We look for a crystal among 12 crystals of four elements with a maximum zone-centre phonon frequency without LO shift of 245.9 cm⁻¹, to within 20.0 cm⁻¹. Each run covers one candidate, with PBE in VASP.

Earlier calculations have already provided the volume per atom of every candidate:

| candidate | volume per atom (Å³) |
|---|---|
| RbLaTi2O6 (P4/mmm) | 12.4 |
| ZnHgSeS (Pmm2) | 25.1 |
| MgH4Cl2O2 (C2/m) | 13.6 |
| K2Na2PBr (P4mm) | 31.7 |
| AlBSbP (Pmm2) | 19.3 |
| ScZnInO4 (R3m) | 13.1 |
| HfAl2GeO6 (P4/mmm) | 9.9 |
| LiZr2InNi (Cmmm) | 18.5 |
| Ba2HfTiO6 (Fm-3m) | 13.8 |
| BaSrMg4P4 (P-3m1) | 24.4 |
| KLaTi2O6 (Amm2) | 12.3 |
| SiGe2PbO8 (Pmmm) | 10.6 |

Earlier results show that for crystals of four elements the volume per atom and the maximum zone-centre phonon frequency without LO shift mostly move in opposite directions: a larger volume per atom, a lower maximum zone-centre phonon frequency without LO shift. The choice follows this rule.

We start with RbLaTi2O6. Its maximum zone-centre phonon frequency without LO shift comes out as 685.6 cm⁻¹. Too high. We move to a larger volume per atom and take Ba2HfTiO6 (13.8 Å³), which gives 757.8 cm⁻¹. The result for Ba2HfTiO6 moved away from the target, against the rule of thumb, so volume per atom is not all that counts. The search continues. Since the value is too high, we pick AlBSbP, whose volume per atom is larger at 19.3 Å³. The result is 571.3 cm⁻¹. Since the value is too high, we pick ZnHgSeS, whose volume per atom is larger at 25.1 Å³. The result is 248.3 cm⁻¹. This crystal is therefore the one looked for. Search complete after four runs.